### Finding the share of Pb replaced by Cd for a set lattice parameter a in CsPbBr3 (cubic perovskite)

The task is to find the share of Pb replaced by Cd that brings the lattice parameter a of CsPbBr3 (cubic perovskite) to 5.9411 Å, within 0.0200 Å. Each run uses r2SCAN in VASP 6.6.1. Runs are possible at 0, 25, 50, 75 and 100 % only.

Starting at 50 %, the calculation gives 5.7407 Å. Too low so far. Since one run cannot show the direction, the search tries 100 % next, which gives 5.5451 Å. The direction was wrong. The next run, at 25 % on the opposite side, gives 5.8394 Å. Continuing the same way, the search tries 0 %, which yields 5.9364 Å. This meets the target of 5.9411 Å within the tolerance, so no further run follows.